The question is at which strain along [100] under uniaxial stress the transverse strain of WP2 (Cmc2_1) reaches -0.298 %, within 0.060 %. Calculations with PET-OMAD-S in UPET 0.3.1 answer it. Calculations can be performed at -2.4, -1.2, +1.2 and +2.4 % and at no other setting.

A first run at -1.2 % gives 0.308 %. The last result was too high. It follows from physics that a crystal that is stretched in one direction usually shrinks across it. The search accordingly proceeds to +1.2 %. The run gives -0.306 %. The target of -0.298 % is met within the tolerance. The search stops here. Interpolation between the runs places the exact value of -0.298 % at about +1.17 %.